# Selection among crystals that contain cobalt by formation energy

Among 10 crystals that contain cobalt, one with a formation energy of −0.745 eV/atom to within 0.040 eV/atom is sought. Candidates are calculated one after another, using PBEsol in SIESTA. The mean atomic mass of each candidate is already known and is listed below.

| candidate | structure | mean atomic mass (u) |
|---|---|---|
| Ti2CoNiPd2Si2 | Pm | 60.30 |
| ScCoTe | P-43m | 77.16 |
| Co2NiSn2S2 | C2/m | 68.30 |
| CoNiPd2Si2Ge2 | Pm | 66.49 |
| Mg2Co3Ni3C2 | P4mm | 42.55 |
| FeCo3S8 | R-3 | 40.76 |
| Nb4Co7Cu | P2/m | 70.64 |
| Zr4CoAg | I422 | 88.62 |
| TiCo2SnO6 | R3 | 38.04 |
| ZnCoO2 | P3m1 | 39.08 |

Earlier results show that for crystals that contain cobalt the formation energy is mostly higher when the mean atomic mass is higher. The choice of candidates follows this trend.

1. Starting with Ti2CoNiPd2Si2, the calculated formation energy is −0.481 eV/atom.
2. Since the value exceeds the target, the search moves to a lower mean atomic mass and takes Mg2Co3Ni3C2 (42.55 u). Its result is −0.117 eV/atom.
3. Against the rule of thumb, Mg2Co3Ni3C2 lies further from the target than the previous candidate. The mean atomic mass is therefore not the only factor, and the search goes on. With the value too high, the next choice is TiCo2SnO6, whose mean atomic mass of 38.04 u is lower. The calculation gives −1.703 eV/atom.
4. A linear estimate from the last two results puts the target near a mean atomic mass of 40.76 u. The nearest remaining candidate is FeCo3S8 (40.76 u), which yields −0.725 eV/atom.

FeCo3S8 meets the target with −0.725 eV/atom, after four runs.